## Search across crystals that contain hafnium for a given band gap

The aim is to find, among 14 crystals that contain hafnium, one with a band gap of 1.07 eV within 0.04 eV. Candidates are calculated one by one using r2SCAN+D3(BJ)-ATM in the unnamed plane-wave code. The crystal structures were relaxed beforehand with PBE+D3(BJ).

For all candidates, the mean atomic mass is available in advance:

```
candidate          mean atomic mass (u)
HfSnSe4 (P-3m1)                  102.18
HfPt2S6 (C2/m)                    84.56
SrHfTe6 (Amm2)                   128.96
HfSnSe2S2 (Cm)                    86.54
Hf2Sn2Se3S5 (Cm)                  82.63
Hf4PtSe2S8 (Cm)                   88.23
HfVS4 (P2/m)                      59.61
Hf2Sn2Se7S (Cm)                   98.27
HfPt2Se6 (C2/m)                  115.83
Hf3Se5S (Cm)                     106.93
ZrHfTe2Se2 (C2/m)                113.81
Hf2Te3S3 (Pm)                    104.50
HfSnSe4 (P3m1)                   102.18
HfPt2Te6 (C2/m)                  148.25
```

The choice of candidate is guided by earlier results for crystals that contain hafnium: in these, the mean atomic mass and band gap mostly move in opposite directions, so a higher mean atomic mass points to a smaller band gap.

First, HfPt2Se6 is calculated, giving 0.37 eV.

Since the value is too low, Hf2Sn2Se3S5 is tried next because of its lower mean atomic mass of 82.63 u. Its result is 1.06 eV.

That matches the target within the tolerance, and the search stops.